The aim here is to find the pressure at which the band gap of Pb3SeO6 (Cmcm) reaches 1.419 eV, within 0.020 eV. The calculations use rVV10 in the unnamed plane-wave code. Calculations were possible only at 0, 1.5, 3 and 6 GPa.

The first run, at 0 GPa, gives 1.677 eV. Because the starting setting was already at the edge of the range, a result that is too high leaves the search with only one direction to move in. Trying 3 GPa next gives 1.418 eV. Since the result now agrees with the target within the tolerance, no further runs are needed. From interpolation between the runs, exactly 1.419 eV corresponds to roughly 2.99 GPa.